## Locating the pressure at which HgSiBi2 (P3m1) attains a prescribed Fermi velocity

The question here is at which pressure the Fermi velocity of HgSiBi2 (P3m1) reaches 5.4 ×10⁵ m/s, within 0.1 ×10⁵ m/s, and calculations with PBEsol in VASP are used to answer it. Runs are possible at no settings other than 0, 1.5, 4.5 and 6 GPa, so the question can be answered only to within the spacing of this set.

We begin at 4.5 GPa, where the calculation gives 5.1 ×10⁵ m/s. As the result is too low and one run is not enough to tell the direction, we try 6 GPa next, which gives 5.4 ×10⁵ m/s. The value is within the tolerance, so the search stops at this point.